Which of 11 crystals of space group P6_3mc that contain tellurium has a band gap of 0.76 eV, within 0.06 eV? The band gap is calculated for one candidate at a time with PBE in VASP 6.6.1. All calculations use structures relaxed beforehand with PBEsol. The following table lists the known mean atomic mass of every candidate.

```
candidate	mean atomic mass (u)
MgZn3Te4	91
Zn3CdTe4	102
CdTe	120
CuTe	96
ZnTe	96
Cd4Te3Se	114
Cd4TeSe3	102
Zn3PbTe4	114
MgTe	76
Zn3HgTe4	113
HgTe	164
```

Since earlier results for crystals of space group P6_3mc that contain tellurium show a smaller band gap mostly where the mean atomic mass is higher, the candidates are chosen with this in mind. The first candidate is MgTe, with a band gap of 2.48 eV. This is too high, so a crystal with a higher mean atomic mass comes next: CdTe, whose mean atomic mass is 120 u. It gives 0.80 eV. With this crystal found, the search is complete after two runs.